Below, the share of Zn replaced by Cd is varied for Zn3WN4 (Pmn2_1) until its transverse speed of sound lies within 0.03 km/s of 2.30 km/s. The calculations were done in UPET with PET-OMat-S. Results can be looked up for the settings 16.7, 66.7, 83.3 and 100 %, but not for any intermediate setting.

We start at 66.7 %, which gives 2.38 km/s.

This value is too high. With only one run we cannot tell in which direction to move, so we try 83.3 % next and get 2.28 km/s.

That is close enough to the target of 2.30 km/s, and the search ends after two runs.

Between the runs, the value should pass exactly 2.30 km/s at about 80.0 %, judging by interpolation.